The number of layers giving MoS2 (P6_3/mmc) a band gap of 1.995 eV (within 0.010 eV) is sought. Each run uses non-SCC DFTB+LJ in DFTB+. Geometry from a prior relaxation with PBE+D3(BJ). Runs are available only at 1, 2, 3 and 5 layers.

Run 1, at 1 layer: 2.141 eV. Result of the first run is above the target. That run already sat at the limit of the range, so the search can only move one way. 3 layers gives 1.938 eV. Bracketed by 1 layer and 3 layers. Run at 2 layers, in between: 1.997 eV. The result is close enough to 1.995 eV. Search ends.